Setting the strain along [001] under uniaxial stress for a given band gap of GaAlN2 (P-4m2)

For GaAlN2 (P-4m2), the strain along [001] under uniaxial stress is to be found at which the band gap comes to 3.36 eV, with a tolerance of 0.01 eV. The runs are done with r2SCAN in VASP. Only the settings -3, -2, -1 and 0 % can be used for the runs.

First, -1 % is tried. This gives 3.40 eV. This lies above the target. To see which way to go, a second run is made at 0 %, which gives 3.36 eV. This result is accepted, as it falls within the tolerance of the target. The search required two runs.